Target: a lattice parameter a of 6.0500 Å for SnTe (rock salt), tolerance 0.0200 Å. Variable: share of Te replaced by Se. Calculations: PBE in Quantum ESPRESSO 7.5. Only the settings 0, 25, 50, 75 and 100 % can be run.

Run 1 at 25 %: 6.3225 Å. The value is too high, and the direction of change is not yet known. A second run at 0 % gives 6.4005 Å. The result moved away from the target, so the search reverses to 75 %, which gives 6.1491 Å. The result moved toward the target but did not reach it, so the search continues to 100 %, which gives 6.0497 Å. The result meets the target of 6.0500 Å within tolerance. The search ends after four runs. Interpolated between runs, the value would be exactly 6.0500 Å at roughly 99.9 %.